This section determines which thickness of a film with (001) faces brings the minimum direct gap of SiO2 (P4_12_12) to 3.67 eV within 0.01 eV, using PBE in Quantum ESPRESSO. Calculations are available only at 7.1, 8.9, 10.7 and 12.4 Å.

The first run, at 12.4 Å, gives 3.76 eV. A value that is too high at the extreme setting of the range leaves only one direction open. The search continued with 8.9 Å and obtained 3.67 eV. This meets the target 3.67 eV within the tolerance, and no further run is needed.